This memo tracks a search: for TmZn (CsCl type), what biaxial strain in the (001) plane brings the strain normal to the plane to -2.91 % within 0.30 %? Each run uses CHGNet 0.3.0 in the chgnet package. We can run the calculations at -2.4, -1.2, +1.2 and +2.4 % and at no other settings.

First up is +1.2 %, giving -1.61 %. So far the result is too high. We know that a crystal that is stretched in a plane usually gets thinner across it, so that points to +2.4 % as the next setting. It gives -3.03 %. The search ends here, since this is within the tolerance. Total: two runs.